We look for the pressure at which LuAl2BiO6 (P4/mmm) has a minimum direct gap of 3.06 eV, within 0.01 eV, using WC in Quantum ESPRESSO 7.5. The crystal structures were relaxed beforehand with PBE. We can run the calculations at 0, 2.5, 5, 7.5 and 10 GPa, and at no other settings.

Starting at 10 GPa, we get 3.11 eV. Starting from an extreme setting gave a value that is too high. That leaves settings on one side only, and the next run, with 5 GPa, gives 3.00 eV.

From the last two runs, a linear estimate places the target at about 7.7 GPa. At 7.5 GPa, the nearest available setting, we obtain 3.06 eV. That is close enough to the target of 3.06 eV, and the search stops.

The runs described above are listed here in the sequence in which they were done.

| pressure (GPa) | minimum direct gap (eV) |
|---|---|
| 10 | 3.11 |
| 5 | 3.00 |
| 7.5 | 3.06 |